For CdCu2SnSe4 (I-42m), we search for the biaxial strain in the (001) plane at which the volume per atom equals 25.49 Å³ within 0.03 Å³. All runs use PBE in Quantum ESPRESSO. The set of possible settings consists of 0, +1, +2 and +3 % and nothing in between.

We begin with 0 %. The result is 25.28 Å³. The current result is too low. We use the fact that stretching a crystal usually gives it more volume and choose +2 % as the next setting. This run gives 25.64 Å³. A straight line through the last two runs reaches the target at about +1.2 %. The nearest available setting, +1 %, gives 25.48 Å³. The result meets the target 25.49 Å³ within the tolerance, and we stop here after three runs.

Here are all the runs from the steps above, listed in the order in which they run.

```
strain (%)	volume per atom (Å³)
0	25.28
2	25.64
1	25.48
```